Among 8 films with (11-20) faces that contain sulfur, the aim is one with an electron affinity of 4.478 eV, give or take 0.050 eV. The electron affinity is calculated with WC in GPAW 26.7.0 for one candidate after another. The atoms sit where a prior relaxation with r2SCAN placed them.

The table below lists the band gap of each candidate, taken from earlier calculations.

| candidate | crystal structure | film | band gap (eV) |
|---|---|---|---|
| MgBeHgS3(11-20) | P3m1 | 5.8 Å | 2.08 |
| ZnPbS2(11-20) | R3m | 7.8 Å | 1.67 |
| YTlS2(11-20) | R-3m | 7.9 Å | 1.84 |
| Zn2BeSeS2(11-20) | P3m1 | 7.5 Å | 2.66 |
| MgHg2S3(11-20) | P3m1 | 8.2 Å | 1.36 |
| MgZnSeS(11-20) | R3m | 6.0 Å | 2.52 |
| ZnHgSeS(11-20) | P3m1 | 8.1 Å | 1.40 |
| MgS2(11-20) | R-3m | 9.8 Å | 1.03 |

A useful pattern holds for films with (11-20) faces that contain sulfur in earlier results: a larger band gap mostly comes with a smaller electron affinity.

1. The search starts with MgZnSeS(11-20), which gives 3.475 eV.
2. To bring the value up, a crystal with a smaller band gap is chosen: ZnHgSeS(11-20), at 1.40 eV. It gives 4.468 eV.

This crystal fits, and the search ends here.